Finding the share of Br replaced by Cl at which BeBr2 (Ibam) reaches a target lattice parameter b

Using GPAW with r2SCAN+D3(BJ), we search for the share of Br replaced by Cl that gives BeBr2 (Ibam) a lattice parameter b of 10.178 Å, accepting any result within 0.080 Å of this value. Only the settings 0, 50, 75 and 100 % are admissible in the runs, which means that the search proceeds over these values alone.

At 100 %, the starting point of the search, the result is 9.623 Å. The extreme setting used in the first run produced a value that was too low, which leaves only one side of the range open. The run with 75 % follows and gives 9.906 Å. A straight line through the last two runs reaches the target at about 51 %. The nearest available setting is 50 %, and there the calculation gives 10.005 Å. Drawing a straight line through the two most recent results, we estimate that the target is reached near 6 %. We therefore run at 0 %, the closest available setting, and obtain 10.405 Å. No setting reaches the target of 10.178 Å within the tolerance. The results for the neighbouring settings 0 % and 50 % lie on either side of it, and 50 %, with 10.005 Å, is the closer one. A straight line through both results crosses the target at approximately 28 %.

All calculations made in the course of this search appear in the table below, in the order in which they were run.

| share replaced (%) | b (Å) |
|---|---|
| 100 | 9.623 |
| 75 | 9.906 |
| 50 | 10.005 |
| 0 | 10.405 |